The aim was to find the pressure at which the volume per atom of BaSrTi2O6 (P4/mmm) reached 12.47 Å³, within 0.02 Å³. This was done with SevenNet-l3i5 calculations in SevenNet. The calculations were restricted to the settings 0, 1.5, 3 and 6 GPa, and no other values were accessible.

The search began at 0 GPa, which gave 12.70 Å³. At this stage the result was too high. It is known that pressure lowers the volume per atom, so the search moved to 1.5 GPa. There the value was 12.59 Å³. Drawing a straight line through the last two results placed the target near 3.1 GPa. The closest setting available was 3 GPa, and it gave 12.48 Å³. The result lay within the tolerance of the target, so the search for 12.47 Å³ was complete after three runs.